Which of 11 crystals of space group Cmmm has a formation energy of -0.22 eV/atom, within 0.04 eV/atom? The formation energy is calculated with PBE in VASP 6.6.1, one candidate at a time.

Below is the mean nearest-neighbour distance of each candidate, taken from earlier calculations.

| candidate | mean nearest-neighbour distance (Å) |
|---|---|
| MgCoF4 | 2.0205 |
| Fe2CoCu | 2.5303 |
| HfTiC | 2.1806 |
| BaCaAl8 | 2.8097 |
| TiTaC | 2.1345 |
| HfTa2NbN4 | 2.2146 |
| Al8CoCuPtRh | 2.4981 |
| TaBrN | 2.2478 |
| NbVSi2 | 2.5070 |
| Fe3Ni2Pt | 2.5360 |
| Cr2SO9 | 1.7107 |

Earlier data on crystals of space group Cmmm show that the formation energy is mostly higher where the mean nearest-neighbour distance is larger. This holds for crystals of space group Cmmm and directs the search. For MgCoF4, the first candidate, the formation energy comes out as -2.63 eV/atom. With the value too low, the next candidate is BaCaAl8, with a larger mean nearest-neighbour distance (2.8097 Å). It yields -0.21 eV/atom. This is the crystal sought. The search took two runs.